The aim is to find, among 14 crystals that contain tantalum, one with a formation energy of 0.58 eV/atom, within 0.10 eV/atom. Candidates are calculated one after the other with vdW-DF2 in SIESTA. The candidates and their known mean atomic masses:

```
candidate  structure  mean atomic mass (u)
Ta2O5         I4/mmm                    63
TiTaC2          R-3m                    63
Ta2O5           Pmmn                    63
TaCu       NiAs type                   122
Ta2Zn2O7        C2/m                    55
Ta2O5           Pbam                    63
TaNbO5        Pmc2_1                    51
HfTaC2          R-3m                    96
TaCu            R-3m                   122
Ta3RhO8         P2/m                    64
TaCu       CsCl type                   122
Ta2O5           Cmmm                    63
ScTaSi2O8      I-4m2                    34
ZrTaC2          R-3m                    74
```

For crystals that contain tantalum, earlier results link a higher mean atomic mass to a higher formation energy in most cases. Candidates are chosen with this in mind.

1. First, Ta2O5 (I4/mmm) is calculated. Result: -3.06 eV/atom.
2. The result falls short of the target. Next comes TaCu (NiAs type), whose mean atomic mass is higher at 122 u. Result: 0.59 eV/atom.

The crystal meets the criterion, so no further candidate is needed. Total: two runs.